# A target ionisation energy among films that contain oxygen

Task: pick out, from 10 films that contain oxygen, one with an ionisation energy of 5.162 eV (within 0.100 eV). The ionisation energy comes from PBEsol+U runs in SIESTA, one crystal per run. Structural relaxation was done first, with PBEsol, not with the method used for the values here. Each candidate's band gap is already known from earlier work. Here they are.

```
candidate         crystal structure    film  band gap (eV)
AlCuO2(100)                  Pna2_1  10.4 Å          1.495
HfTiO4(100)                  Pmn2_1   5.8 Å          4.406
TiSnO4(100)                  Pmn2_1   4.6 Å          1.659
TiSiO4(100)                    Cmmm   6.2 Å          3.603
BaSrTiSnO6(100)                 I-4  11.3 Å          2.448
ScInCu2O4(010)                 C2/m   8.1 Å          0.982
TiGe2O6(001)                     C2   5.8 Å          2.498
AlInCu2O4(11-20)              P-3m1   4.6 Å          0.613
TiO2(001)                      Pnma   9.0 Å          2.995
Cu2O(111)                     Pn-3m   7.3 Å          0.935
```

Among films that contain oxygen, a larger band gap mostly goes with a higher ionisation energy. We use this to choose the next candidate.

The first candidate is HfTiO4(100). Its ionisation energy comes out at 7.510 eV. Too high. The next candidate should have a smaller band gap. We take TiSnO4(100) (1.659 eV), which gives 5.856 eV. This is above the target. Next comes Cu2O(111), whose band gap is smaller: 0.935 eV. It gives 5.198 eV. So this crystal is the one sought. We stop here.